## Finding the share of O replaced by S that gives CaTiO3 (I4/mcm) a chosen volume per atom

For CaTiO3 (I4/mcm), the volume per atom should reach 19.985 Å³, within 0.400 Å³. The task is to find the share of O replaced by S at which this happens. Each run is an HSE06 calculation in the unnamed code. Runs are possible only at the following settings: 0, 16.7, 50, 83.3 and 100 %.

The first calculation is at 0 %. The result is 11.114 Å³.

The first result, taken at the outermost setting, was under the target. The search can only move one way from there, so 50 % followed, giving 15.996 Å³.

A straight line through the last two runs reaches the target at about 91 %. The nearest available setting is 83.3 %. It gives 18.517 Å³.

The result is closer to the target, but not close enough. I continued in the same direction to 100 %. There the result is 20.001 Å³.

This result is within the tolerance of the target. The search ends here.